# BaLaFe2O6 (Fm-3m): finding the strain along [111] under uniaxial stress that gives the wanted mean nearest-neighbour distance

We want the mean nearest-neighbour distance of BaLaFe2O6 (Fm-3m) to be 2.067 Å, give or take 0.001 Å. The setting we change is the strain along [111] under uniaxial stress. Each run is a PBEsol calculation in VASP 6.6.1. Pick from -3, -2, -1 and 0 %. Those are the only settings we can run.

First run: at 0 %, we get 2.084 Å. The last value was too high. Since stretching a crystal usually moves its atoms apart, the right move is toward −1 %. The result there is 2.078 Å. A straight line through the last two runs reaches the target at about −2.8 %. The nearest available setting is −3 %. It gives 2.067 Å. Target met: −3 % gives 2.067 Å. In total we made three runs.